This section describes a search for the share of Si replaced by Ge that brings the Debye temperature of Si (diamond) to 453.68 K, with a tolerance of 10.00 K. All runs use Tersoff in LAMMPS. The available settings are limited to 0, 25, 50, 75 and 100 %, and no runs are possible at other values.

At 75 %, a value of 412.94 K is obtained in the first run.

As the value falls short of the target and the direction of change is not yet known, a further run at 50 % is carried out. It yields 452.99 K.

The target is thereby met within the tolerance, so no further runs are made.